At which strain along [001] under uniaxial stress does Nb2Co2SiGe (P-4m2) reach a transverse strain of -0.32 %, within 0.06 %? We settle this with MS-PBEl calculations done in VASP. We can run the calculation at -2.4, -1.2, +1.2 and +2.4 %, but not at settings between these values.

A first run at +2.4 % yields -0.60 %.
Our current value was too low. Physics helps here: a crystal that is stretched in one direction usually shrinks across it. That fixes the side of the next setting, +1.2 %, and the run there gave -0.31 %.
That result falls inside the tolerance, and the search ends after two runs.
If we interpolate between the runs, the setting for exactly -0.32 % comes out near +1.24 %.